The question is which pressure brings the mean nearest-neighbour distance of NiSb (NiAs type) to 2.5103 Å, within 0.0050 Å. Calculations with PBEsol in Quantum ESPRESSO 7.5 answer it. The set of possible settings is limited to 0, 5, 10, 15 and 20 GPa.

The search starts at 0 GPa. The result is 2.5653 Å. The value so far is too high. It is known that pressure usually brings the atoms closer together. This points to 5 GPa. The run there gave 2.5348 Å. The linear estimate from the last two runs is about 9.0 GPa. The closest setting on offer is 10 GPa. The result is 2.5082 Å. This is within the tolerance. The search ends.